A screen of crystals of space group P-1 by band gap on the k-point mesh

Using PBE+U in VASP, we calculate the band gap on the k-point mesh of 13 crystals of space group P-1 one by one until one reaches 1.69 eV, within 0.10 eV. Gaps under 0.1 eV are given as zero.

Previous calculations provide the formation energy of each candidate. They are listed in the table below.

```json
[
  {"candidate": "KNa3MnO4", "formation energy (eV/atom)": -1.724},
  {"candidate": "SrV4O10", "formation energy (eV/atom)": -2.603},
  {"candidate": "VFeCo2O6", "formation energy (eV/atom)": -1.687},
  {"candidate": "VZn2BiO6", "formation energy (eV/atom)": -1.988},
  {"candidate": "MnTl4O4", "formation energy (eV/atom)": -1.049},
  {"candidate": "V2MnNiO6", "formation energy (eV/atom)": -2.079},
  {"candidate": "MnFe2NiO6", "formation energy (eV/atom)": -1.510},
  {"candidate": "K4MnSi2O7", "formation energy (eV/atom)": -2.537},
  {"candidate": "ZnFeF5", "formation energy (eV/atom)": -2.607},
  {"candidate": "KZr2NiF11", "formation energy (eV/atom)": -3.637},
  {"candidate": "Li3NiIrO5", "formation energy (eV/atom)": -1.730},
  {"candidate": "MgNi6O8", "formation energy (eV/atom)": -1.105},
  {"candidate": "Ca2Mn7F18", "formation energy (eV/atom)": -3.188}
]
```

Within crystals of space group P-1, the band gap on the k-point mesh has mostly been smaller where the formation energy is higher, according to earlier results. This rule, limited to crystals of space group P-1, steers the choice of candidates.

For KNa3MnO4, the first candidate, the calculated band gap on the k-point mesh is 0.81 eV. That is too low, so the next candidate has a lower formation energy: V2MnNiO6, with −2.079 eV/atom. It gives 0.83 eV. Since the result lies below the target, we turn to a crystal with a lower formation energy. This is K4MnSi2O7, at −2.537 eV/atom, and it gives 1.65 eV. The search ends with this crystal, after three runs.